A screen of crystals that contain indium for a chosen formation energy

To find which of 13 crystals that contain indium reaches a formation energy of -0.82 eV/atom within 0.08 eV/atom, the candidates are calculated in turn with PBEsol in VASP.

The following table gives the mean nearest-neighbour distance of the candidates, as obtained in earlier calculations.

```
candidate,mean nearest-neighbour distance (Å)
Y2InCu3O6 (C2/m),1.92
Sc2GaIn2N5 (C2/m),2.20
Al3Ga2In5Sb6As4 (Pm),2.61
AlGa2InSbAs3 (Pm),2.49
In2AgAuSn (Amm2),2.98
Zn3In2Pt3 (Pmm2),2.67
In4Sb2AsP (Cm),2.65
YInN2 (R3m),2.19
InPO4 (Pnma),1.63
InBAs2 (P-4m2),2.27
GdInCuO4 (I4mm),2.08
Mg3GaInO6 (R3m),1.97
Ga2InN3 (P-3m1),2.16
```

Earlier results for crystals that contain indium show that those with a larger mean nearest-neighbour distance mostly have a higher formation energy. The next candidate is chosen with this in mind.

For the first candidate, InPO4, the calculation gives -2.11 eV/atom.

The result is below the target. The search therefore moves to a crystal with a larger mean nearest-neighbour distance, YInN2 (2.19 Å), which gives -0.77 eV/atom.

The search is complete after two runs, because this crystal matches the target within the tolerance.